Selecting among crystals of four elements by elastic constant C12

The search covers 12 crystals of four elements for an elastic constant C12 of 73.26 GPa ± 5.00 GPa. Each candidate is calculated separately with PET-OMAD-S in UPET. The candidates and their mean nearest-neighbour distances, from earlier calculations:

| candidate | mean nearest-neighbour distance (Å) |
|---|---|
| Zn2GePbO6 (R3) | 1.9580 |
| Hf2TiC2N (P3m1) | 2.2192 |
| TaW2Mo3N6 (P3m1) | 1.9673 |
| Cs2AlInCl6 (Fm-3m) | 2.6810 |
| Hf5TaCN5 (P3m1) | 2.2333 |
| LuBi2ClO4 (P4/mmm) | 2.3724 |
| Al6SbAs2P3 (P3m1) | 2.4142 |
| SiGe3Sn2N8 (R-3m) | 1.9666 |
| Zn3Hg3TeS5 (P3m1) | 2.3979 |
| TiVMoC2 (R3m) | 2.0810 |
| HfRhSiP (P4/nmm) | 2.5403 |
| TaNb2WGe4 (R3m) | 2.5671 |

Earlier results for crystals of four elements show that those with a larger mean nearest-neighbour distance mostly have a lower elastic constant C12. This guides the choice of the next candidate. Candidate one, Hf5TaCN5, yields 143.11 GPa. The result is above target. Next is Al6SbAs2P3, with a larger mean nearest-neighbour distance of 2.4142 Å, giving 53.77 GPa. Linear estimate: mean nearest-neighbour distance near 2.3747 Å. The nearest remaining candidate, LuBi2ClO4 at 2.3724 Å, gives 72.96 GPa. This is close enough to 73.26 GPa. The crystal sought has been found after three runs.